This search looks among 9 crystals that contain tungsten for an elastic constant C33 of 223.6 GPa, within 10.0 GPa, calculating one candidate at a time with PET-OMat-S in UPET 0.3.1. Earlier calculations give the formation energy for each candidate, as listed below.

| candidate | structure | formation energy (eV/atom) |
|---|---|---|
| RuWSi | P-62m | −0.2366 |
| VW2Si5Ge | I4mm | −0.2987 |
| VW2N3 | P-6 | −0.5216 |
| CoWAs | P4/nmm | 0.1119 |
| VMn4Cr2W | R-3m | −0.0106 |
| Ga5PtW2 | P4/mmm | 0.1321 |
| WMoN2 | I4mm | −0.2311 |
| NbWSi3Ge | P4mm | −0.3116 |
| ZrHf2W3N6 | P-6 | −1.0813 |

Among crystals that contain tungsten, a higher formation energy has mostly gone with a lower elastic constant C33 in earlier results. The search uses this as a guide.

First, VW2Si5Ge is calculated, giving 391.1 GPa. Too high. Next comes Ga5PtW2, whose formation energy is higher at 0.1321 eV/atom, and it gives 229.3 GPa. Here the result falls within the tolerance, identifying this crystal as the one looked for.